# Dependence of the density of SiGe2Pb (P3m1) on biaxial strain in the (0001) plane

A target density of 6.13 g/cm³ for SiGe2Pb (P3m1), within 0.01 g/cm³, is approached by varying the biaxial strain in the (0001) plane, with each run computed using PET-OMAD-S in UPET 0.3.1. Only the settings -1.6, -0.8, 0, +0.8 and +1.6 % were accessible to the calculations.

The first run, at +1.6 %, gives 5.94 g/cm³. 0 % was tried next, because the value so far was too low and stretching a crystal usually lowers its density. It gave 6.07 g/cm³. A straight line through the last two runs reaches the target at about -0.74 %. The nearest available setting, -0.8 %, gives 6.13 g/cm³. The tolerance is therefore satisfied, and the search was completed after three runs.